PET-OMat-S calculations in UPET 0.3.1, one candidate at a time, are used to find which of 11 crystals that contain tungsten reaches a formation energy of -0.7484 eV/atom within 0.0300 eV/atom.

Each candidate's mean atomic mass is available beforehand:

| candidate | structure | mean atomic mass (u) |
|---|---|---|
| FeWSn2 | P2_1 | 119.3 |
| WMo3 | P2/m | 117.9 |
| Ni8W | I4/mmm | 72.6 |
| Nb2Cr3WN6 | Cmmm | 50.8 |
| Hf2WC3 | I4/mmm | 96.1 |
| TaNbW2 | F-43m | 160.4 |
| PdPtW6 | P4/mmm | 175.6 |
| VWN2 | P3m1 | 65.7 |
| AlCo8W3 | R3m | 87.5 |
| TaW | Ama2 | 182.4 |
| ZrTiWC | P-6m2 | 83.7 |

Earlier results for crystals that contain tungsten show that a higher mean atomic mass mostly goes with a higher formation energy, which guides the choice.

For TaNbW2, the first candidate, the formation energy is -0.0515 eV/atom. The value is too high. VWN2, with a lower mean atomic mass (65.7 u), gives -0.7525 eV/atom. This crystal is the one sought, and the search ends.